We look for the shear strain between [001] and [010] at which Zr3Hf2O10 (C2/m) has a mean nearest-neighbour distance of 2.163 Å, within 0.002 Å, and run PBEsol calculations in VASP to find it. A run is possible at 0, +1.5, +3 and +4.5 %, and at no setting in between or beyond.

Starting at 0 %, the calculation gives 2.178 Å. A value that is too high at the outermost setting leaves only one direction open. The search therefore tries +3 % next and obtains 2.166 Å. The direction is right but the step is too small. A run further on, at +4.5 %, gives 2.158 Å. No setting meets the target. The results at +3 % and +4.5 %, two neighbouring settings, bracket 2.163 Å, but neither lies within the tolerance. The closest is +3 %, with 2.166 Å, and a straight line between the two results reaches the target at about +3.6 %.